Here is our question. Which of 11 crystals that contain nitrogen has a minimum direct gap of 1.4 eV, within 0.2 eV? We calculate the minimum direct gap for one candidate at a time, using G0W0@PBE in VASP. Keep in mind how the structures were prepared. They were relaxed earlier with PBEsol.

The table below lists the mean atomic mass of every candidate. These values are already known.

| candidate | mean atomic mass (u) |
|---|---|
| Al2GaN3 (P-3m1) | 27.62 |
| YAlN2 (P4/mmm) | 35.98 |
| ScAl2InN4 (P4mm) | 33.72 |
| ScBN2 (Pmn2_1) | 20.95 |
| Y2GaN3 (I4/mmm) | 48.26 |
| YAl2GaN4 (P-42m) | 33.58 |
| YScAlN3 (Imm2) | 33.81 |
| SrTiN2 (P4/nmm) | 40.88 |
| KNO2 (Imm2) | 21.28 |
| Sc5InN6 (P4/mmm) | 35.30 |
| CuPN2 (I-42d) | 30.63 |

Earlier results for crystals that contain nitrogen show a trend. Those with a higher mean atomic mass mostly have a smaller minimum direct gap. We use this to guide our choice.

Let us begin with KNO2. Its minimum direct gap is 7.0 eV.

The result is above what we want. We turn to SrTiN2, which has a higher mean atomic mass of 40.88 u. Its calculation gives 1.9 eV.

This result is too high. So we pick a crystal with a higher mean atomic mass. We choose Y2GaN3, whose mean atomic mass is 48.26 u. It gives 1.3 eV.

This is the crystal we were looking for. The search stops here.